Task: find the pressure at which Cd5Te4Se (I4/mmm) has a lattice parameter a of 4.099 Å (tolerance 0.004 Å). Method: LDA, in CP2K. Restriction: the setting is limited to 0, 1, 2, 3 and 4 GPa.

Run 1 (0 GPa): 4.172 Å. It is known that pressure usually shortens the lattice parameters. With the value too high, the search moves to 2 GPa, which gives 4.131 Å. Estimate (straight line, last two runs): 3.6 GPa. Available setting closest to it: 4 GPa, with 4.096 Å. The result lies within the tolerance around the target 4.099 Å. The search stops after three runs.